The search covers 8 crystals of four elements, and ends when a candidate with an effective hole mass of 0.67 mₑ, within 0.10 mₑ, is found. Each r2SCAN+D3(BJ)-ATM calculation is done in the unnamed plane-wave code. Structural relaxation was carried out separately, with PBEsol, before these values were calculated.

Previously calculated values of the band gap are as follows for each candidate.

```
candidate,band gap (eV)
MgZnHgTe3 (C222),1.2
LaScNb2O8 (Cm),3.4
NaLiGa2Se4 (C222_1),2.5
LaScTa2O8 (Cm),3.9
AlGa2In2As5 (R3m),0.4
SrCaAsI (Pmm2),1.1
ZrHf2Si3N8 (P1),3.1
MgZnHgTe3 (C222_1),1.4
```

Earlier results for crystals of four elements show that those with a larger band gap mostly have a larger effective hole mass, which guides the choice of candidate. Starting with MgZnHgTe3 (C222_1), the result is 0.33 mₑ. Since this lies below the target, the next candidate is NaLiGa2Se4, with a larger band gap of 2.5 eV. It gives 0.65 mₑ. The search is complete after two runs, as this is the crystal sought.